At which pressure does LaLuAl2O6 (P-3m1) have a change in volume per atom of −7.27 %, to within 0.30 %? We address this with PBEsol calculations in GPAW. Only the settings 5, 10, 15 and 20 GPa were available for the runs.

The starting point is 20 GPa. It gives −9.13 %.

Since the first setting lies at one end of the range, a result that is too low leaves only one side open. The search moves to 10 GPa. This run gives −5.11 %.

By a linear estimate, the target lies at roughly 15.4 GPa. The run is made at 15 GPa, the nearest available setting. It returns −7.22 %.

The tolerance is met, and the search stops after three runs.